## A crystal with the wanted mean nearest-neighbour distance, picked from crystals that contain mercury

Looking for a mean nearest-neighbour distance of 2.87 Å within 0.02 Å among 14 crystals that contain mercury, calculating one candidate at a time with rev-vdW-DF2 in CP2K.

Here is the mean atomic mass for every candidate, known before the search:

| candidate | mean atomic mass (u) |
|---|---|
| HgTe (P3_221) | 164 |
| Zn3HgTe2S2 (P3m1) | 90 |
| HgZnTe2 (P3m1) | 130 |
| Cd4Hg2Te4SeS (C2) | 123 |
| HgPI2N (Amm2) | 100 |
| HgZnTe2 (R3m) | 130 |
| HgRuP2 (R3m) | 91 |
| HgSnS2 (P-6m2) | 96 |
| CdHg2 (I4/mmm) | 171 |
| ZnHgS2 (P3m1) | 83 |
| HgCdTe2 (Ima2) | 142 |
| HgS (wurtzite) | 116 |
| ZnHgTeSe (Pmm2) | 118 |
| Hg6TeSe2S3 (P3m1) | 132 |

Among crystals that contain mercury, a higher mean atomic mass mostly goes with a larger mean nearest-neighbour distance in earlier results. We use that to guide the choice.

The first run is HgPI2N, giving 2.25 Å. Too low, so we chose CdHg2, with a higher mean atomic mass of 171 u. It gives 3.18 Å. Drawing a straight line through the two latest points suggests a mean atomic mass near 147 u. So next is HgCdTe2 (142 u): 2.87 Å. That matches 2.87 Å within the tolerance, so this is our crystal.